**What biaxial strain in the (001) plane gives Ni3Si (Cu3Au type) the volume per atom we are after**

You wanted to know what biaxial strain in the (001) plane brings the volume per atom of Ni3Si (Cu3Au type) to 10.267 Å³, give or take 0.010 Å³. I ran AM05 calculations in SIESTA to find out. Bear in mind that the only settings available for runs are -1, 0, +1 and +2 %.

I started at 0 %, which gave 10.370 Å³.

Because stretching a crystal usually gives it more volume, a value that is too high tells you which side of the range to search. I therefore went to -1 % and got 10.260 Å³. So -1 % does the job, giving 10.260 Å³ against the target of 10.267 Å³, and it took two runs.